CdNi2Pb (P-6m2): vary share of Cd replaced by Hg until the Young's modulus is 97 GPa (tolerance 1 GPa). Calculated with PET-OMat-S using UPET. Runs are available only at 0, 33.3, 66.7 and 100 %.

First run at 0 % gives 106 GPa.

Result of the first run is above the target. That run already sat at the limit of the range, so the search can only move one way. 33.3 % gives 103 GPa.

From a linear fit to the last two runs, target near 100 %. Closest setting 100 % gives 93 GPa.

Estimate by straight line: 73 %. Next run at 66.7 %: 97 GPa.

That meets the tolerance. No further runs needed.